Finding a crystal with a given minimum direct gap among crystals that contain strontium

Calculations with PBE in CP2K were used to find, among 13 crystals that contain strontium, one whose minimum direct gap is 1.110 eV, within 0.100 eV. One candidate was calculated at a time.

Listed below is the formation energy of each candidate, taken from earlier calculations.

```
candidate          structure  formation energy (eV/atom)
SrTi2PbO6               Amm2                     -2.7334
KSrIn3P4               P-43m                     -0.1139
BaSrZr2O6               Amm2                     -3.2794
LiSrH3      cubic perovskite                     -0.5259
Sr2Cl2O                 Cmmm                     -2.4435
SrZrO3                  Pnma                     -3.2921
Sr4Sb2O               I4/mmm                     -1.5639
SrZrHfPbO6               R3m                     -2.9464
SrHfCO                   R3m                     -1.4628
Sr2ZrPbO6               C2/m                     -2.4928
Sr2GaSbO6               I4/m                     -2.0692
SrCaHfTiO6             F-43m                     -3.2423
NaSr3BiO6               R-3c                     -2.0860
```

The candidates were chosen with the help of earlier results for crystals that contain strontium, in which a higher formation energy mostly goes together with a smaller minimum direct gap.

First, SrHfCO was calculated, with a result of 0.952 eV. Too low a result was obtained, and the next candidate, Sr2GaSbO6, was picked for its lower formation energy of -2.0692 eV/atom. Its result is 1.163 eV. The tolerance is met, so this is the crystal that was being looked for.